This section searches for the share of P replaced by Ge at which AlInP2 (P-4m2) has a distance to the site's neighbours of 2.506 Å, within 0.007 Å. The runs use LDA in CP2K 2026.2. At present, the runs are limited to 0, 6.25, 12.5 and 25 %.

The first run, at 12.5 %, gives 2.492 Å.

This is too low, and one run does not show which way to go, so a second run follows at 25 %. It gives 2.527 Å. Neither 12.5 % nor 25 % gives a result within the tolerance, even though these neighbouring settings enclose the target of 2.506 Å. The better of the two is 12.5 %, at 2.492 Å. A linear estimate between them puts the target at about 17.5 %.